Searching crystals of space group I4_1/amd for a crystal with the wanted effective electron mass

The question is which of 10 crystals of space group I4_1/amd has an effective electron mass of 0.69 mₑ, within 0.06 mₑ. I calculate the effective electron mass with PBE in VASP, one candidate at a time. From earlier calculations, the candidates have the following values of band gap.

| candidate | band gap (eV) |
|---|---|
| NaReS4 | 0.44 |
| YAlN2 | 1.16 |
| BiNO4 | 2.53 |
| CsReO4 | 4.15 |
| ZrO2 | 3.89 |
| YBiO4 | 0.80 |
| ZnCr2O4 | 1.35 |
| MgZnCl4 | 1.61 |
| MgWO4 | 4.50 |
| BaLi4N2 | 0.72 |

Earlier results for crystals of space group I4_1/amd show that those with a larger band gap mostly have a larger effective electron mass, and I use that to guide the choice.

My first calculation is for CsReO4 and gives 2.60 mₑ. That is too high, so I take a crystal with a smaller band gap next: NaReS4, whose band gap is 0.44 eV. It gives 0.69 mₑ. This lies within the tolerance, so the search ends with this crystal after two runs.